In this exercise, the minimum direct gap of 11 crystals of three elements is calculated candidate by candidate with G0W0@LDA in ABINIT, until one is found at 4.9 eV within 0.1 eV. Before these calculations, the structures were relaxed with a different method, PBEsol.

For all candidates, the mean atomic mass is known in advance. The values are as follows.

```
candidate,mean atomic mass (u)
HfTiO4 (Cmmm),48
KMgSb (P4/nmm),62
NaNbO3 (R3m),33
TiNiGe (half-Heusler),60
YPtSb (half-Heusler),135
KNbO3 (R3m),36
LiNbO3 (R3m),30
Sc2AlN3 (P-3m1),26
Ga2AsP (P-4m2),61
MgCd2Te3 (P3m1),105
Cs2HgSe (Heusler),136
```

For crystals of three elements, earlier results indicate that the minimum direct gap is mostly smaller where the mean atomic mass is higher. The choice of candidate is guided accordingly.

1. The search starts at LiNbO3, whose calculated minimum direct gap is 5.5 eV.
2. Since the value is too high, the next candidate should have a higher mean atomic mass. We choose HfTiO4 (48 u), which gives 3.9 eV.
3. Assuming a straight-line relation between the last two results, we arrive at a mean atomic mass of about 37 u. Taking KNbO3, at 36 u the nearest remaining, we find 4.5 eV.
4. Too low a value calls for a lower mean atomic mass. The next candidate is NaNbO3, at 33 u, and it yields 4.9 eV.

This meets the requirement, and the search is complete after four runs.